### TaAgW3 (Cm): lattice parameter b as a function of pressure

For TaAgW3 (Cm), the pressure was sought at which the lattice parameter b equalled 4.554 Å to within 0.002 Å. The lattice parameter b was calculated with r2SCAN using VASP. The calculations were restricted to 0, 2.5, 5 and 7.5 GPa, and no other settings were available.

The search began at 7.5 GPa, where the result was 4.540 Å. The current value was too low, and because pressure usually shortens the lattice parameters, the search turned to the side this implied. At 2.5 GPa the result was 4.569 Å. Drawing a straight line through the two most recent results gave an estimate of about 5.1 GPa. At 5 GPa, the nearest setting available, the value was 4.554 Å. This met the target of 4.554 Å within the tolerance, and no further runs were made.